### How to find the share of Ti replaced by Nb that gives TiH2 (fluorite) a wanted mean nearest-neighbour distance

We want to find the share of Ti replaced by Nb at which TiH2 (fluorite) has a mean nearest-neighbour distance of 1.909 Å, allowing 0.002 Å either way. Each run is a calculation with PBEsol in Quantum ESPRESSO. Runs are available at 0, 25, 50, 75 and 100 % and at no other settings.

To begin, we try 25 %. The result is 1.904 Å.

We are below the target, so we need a second point to see the trend. At 50 % we get 1.912 Å.

No setting reaches the target within the tolerance. The target of 1.909 Å lies between the results for the neighbouring settings 25 % and 50 %, but neither result is close enough. The closest is 50 %, with 1.912 Å. A straight line between the two results reaches the target at about 41 %.